**Finding the biaxial strain in the (0001) plane that gives AlInSn2O6 (R3) a chosen in-plane stress**

At what biaxial strain in the (0001) plane does the in-plane stress of AlInSn2O6 (R3) come to −2.6 GPa, within 0.3 GPa? Calculations with PBEsol in VASP answer this. The available settings are limited to -1, -0.5, +0.5 and +1 %.

Starting at −0.5 %, the result is −1.4 GPa. Our current value is too high, and more stretching needs more tensile stress. The search therefore moves to −1 %, which gives −2.7 GPa.

The result is close enough to the target, so we are done after two runs. Between the runs, the value would pass exactly −2.6 GPa at about −0.962 %, judging by interpolation.